Among 15 crystals of space group C2/m, we seek one with a band gap of 1.85 eV within 0.20 eV. The band gap is calculated for one candidate at a time with HSE06 in VASP 6.6.1. For each candidate, the mean nearest-neighbour distance has been determined in earlier calculations. These values are collected below.

| candidate | mean nearest-neighbour distance (Å) |
|---|---|
| ZnPb4Te5 | 3.000 |
| SiO2 | 1.764 |
| Sc5GaN6 | 2.219 |
| Ca2ScRuO6 | 2.028 |
| ZrHf2TiO8 | 2.008 |
| YAl2Cu3O6 | 1.897 |
| LaGaAu2O4 | 2.024 |
| LaAlAu2O4 | 1.997 |
| Mg2HgC3N6 | 1.488 |
| Sc2Ge2O7 | 1.802 |
| V2Zn2O7 | 1.749 |
| Cd2HgC3N6 | 1.521 |
| Sr2ScRuO6 | 2.072 |
| Ta2O5 | 1.870 |
| Ca2YRuO6 | 2.049 |

Within crystals of space group C2/m, a larger mean nearest-neighbour distance has mostly been found together with a smaller band gap in previous results, and this observation informs which candidate is examined next.

For the first candidate, ZnPb4Te5, the calculation yields 0.34 eV. With the result too low, Sc5GaN6 is selected for its smaller mean nearest-neighbour distance (2.219 Å). Its calculated value is 1.49 eV. From a straight line through the last two results, a mean nearest-neighbour distance of about 1.975 Å is expected to meet the target. The remaining candidate nearest to this is LaAlAu2O4, at 1.997 Å, giving 2.28 eV. A linear estimate from the two most recent results suggests a mean nearest-neighbour distance of approximately 2.118 Å. The nearest remaining candidate is Sr2ScRuO6, with 2.072 Å, which yields 1.92 eV. With this result, the desired crystal has been found after four runs in total.